Among 12 crystals of space group P-1 that contain oxygen, the task is to find one with a lattice parameter a of 4.4634 Å, within 0.0800 Å. The lattice parameter a is calculated with PBE in CP2K 2026.2, one candidate at a time. Below is a table of the candidates and their known mean atomic mass.

| candidate | mean atomic mass (u) |
|---|---|
| Zr7As4O8 | 56.12 |
| Zr7N4O8 | 43.29 |
| LaYH2O4 | 36.73 |
| Ba2NaCu2AgO4 | 59.66 |
| Ba2ZrHfAg4O8 | 68.99 |
| ZrTi2NbO8 | 33.99 |
| Rb4SnO4 | 58.29 |
| Ba3Sn2B6O16 | 35.94 |
| HfSiGeSnO8 | 43.83 |
| K4SnO4 | 37.68 |
| VBi2SbO8 | 59.89 |
| Si2GeSnO8 | 31.29 |

For crystals of space group P-1 that contain oxygen, earlier results indicate that the lattice parameter a is mostly larger where the mean atomic mass is higher. The choice of candidates follows this trend. The search begins with Zr7N4O8. Its lattice parameter a is 6.1901 Å. This is too high, so the next candidate has a lower mean atomic mass: Si2GeSnO8, whose mean atomic mass is 31.29 u. It gives 4.4860 Å. The result lies within the tolerance, which makes this the crystal the search set out to find.